Finding among crystals that contain sulfur a crystal with a given minimum direct gap

Among 10 crystals that contain sulfur, the workflow searches for one with a minimum direct gap of 0.801 eV within 0.060 eV. The minimum direct gap is obtained from vdW-DF-cx calculations in SIESTA, one candidate at a time. The calculations start from structures that were relaxed earlier with PBE. The search is guided by the mean atomic mass, which is known for each candidate and listed here.

| candidate | mean atomic mass (u) |
|---|---|
| La4S3N2 (Pnnm) | 76 |
| La2ZrS2N2 (P-6m2) | 66 |
| AgPS3 (C2/m) | 47 |
| Lu2ZrS2N2 (P-6m2) | 76 |
| ZnBe3Te2S2 (R3m) | 51 |
| Zn2Hg2TeSeS2 (Pm) | 100 |
| Y2ZrS2N2 (P-6m2) | 52 |
| Zn3TeSeS (P3m1) | 72 |
| Zr3HfS8 (P-4m2) | 59 |
| ZrHf3S8 (P-4m2) | 74 |

Earlier results for crystals that contain sulfur show that those with a higher mean atomic mass mostly have a smaller minimum direct gap. The next candidate is chosen with this in mind.

1. The first calculation is for La2ZrS2N2. Its minimum direct gap comes out as 0.288 eV.
2. The result is below the target. The search therefore moves to a crystal with a lower mean atomic mass, Y2ZrS2N2 (52 u), which gives 0.829 eV.

With this result inside the tolerance, the crystal is identified, and the workflow stops after two runs.